## Which of the crystals of four elements reaches the wanted longitudinal speed of sound

Among 12 crystals of four elements, which has a longitudinal speed of sound of 3.650 km/s, within 0.100 km/s? To find out, we calculated the longitudinal speed of sound of one candidate at a time with MACE-MPA-0 in MACE.

From earlier calculations, the mean nearest-neighbour distance of each candidate is known. We list these values here.

| candidate | mean nearest-neighbour distance (Å) |
|---|---|
| ErScP2O8 (I-4m2) | 1.672 |
| GaIn3Sb3P (Amm2) | 2.696 |
| Hf2TiC2N (P-3m1) | 2.247 |
| ZrTaNbRu3 (P4mm) | 2.735 |
| ScAlIn2O6 (P4/mmm) | 2.069 |
| YVNi2Sn2 (R3m) | 2.526 |
| HfCoSi2Ge2 (R3m) | 2.403 |
| Sr2RuSnO6 (Fm-3m) | 2.182 |
| Ba6AlGaO10 (I-42m) | 2.236 |
| La2FeBiO6 (P-6m2) | 2.197 |
| MgTiTa2O8 (P2) | 1.934 |
| Al2Ga4As5N (P3m1) | 2.348 |

Earlier results for crystals of four elements show that those with a larger mean nearest-neighbour distance mostly have a lower longitudinal speed of sound. We use this to guide the choice of candidates. A first calculation for Ba6AlGaO10 gives 4.029 km/s. The value lies above the target. A crystal with a larger mean nearest-neighbour distance is therefore next: Al2Ga4As5N, whose mean nearest-neighbour distance is 2.348 Å. It gives 4.887 km/s. With Al2Ga4As5N, the result went the wrong way, which means the mean nearest-neighbour distance is not all that counts. We nevertheless continue the search. Since the result is too high, we moved to a larger mean nearest-neighbour distance and calculated GaIn3Sb3P (2.696 Å), obtaining 3.656 km/s. The target of 3.650 km/s is met by GaIn3Sb3P, with 3.656 km/s. The search needed three runs.